### Search for a specified density of states near the Fermi level among films that contain niobium

This memo describes a search among 11 films that contain niobium for one with a density of states near the Fermi level of 1.049 states/eV per atom, within 0.030 states/eV per atom. Candidates are calculated one by one with r2SCAN in the unnamed code.

The following table summarises the mean nearest-neighbour distance of the candidates, taken from earlier calculations.

```
candidate         crystal structure                     film  mean nearest-neighbour distance (Å)
NbSiAs(100)                       –  10 Å, As at the surface                               2.5722
TiNb2Mo3(110)                P4/mmm                    4.5 Å                               2.6043
TaNbAsP(100)                   Imm2                    6.7 Å                               2.4822
Nb8In(110)                   I4/mmm                   20.8 Å                               2.8115
Nb2Mo3(100)                    C2/m                    6.5 Å                               2.6229
Nb2Au3(110)                  I4/mmm                    4.1 Å                               2.7689
Zr3NbC2N2(11-20)               R-3m                    6.4 Å                               2.1431
TaNb2VRu4(010)                    –   12 Å, V at the surface                               2.5686
Ti2Ta3NbSi6(100)                  –  10 Å, Nb at the surface                               2.5717
TaNbVWO8(100)                  Imm2                   10.0 Å                               1.9078
ScNbB2(100)                  Pmn2_1                    9.5 Å                               2.0694
```

Previous results for films that contain niobium suggest that a larger mean nearest-neighbour distance is mostly accompanied by a higher density of states near the Fermi level. The next candidate is chosen on this basis. For Ti2Ta3NbSi6(100), the first candidate, the calculated density of states near the Fermi level is 0.569 states/eV per atom. Since the result falls short of the target, the next candidate should have a larger mean nearest-neighbour distance. This is Nb8In(110) (2.8115 Å), which gives 1.054 states/eV per atom. This crystal matches the target of 1.049 states/eV per atom within the tolerance. The search ends after two runs.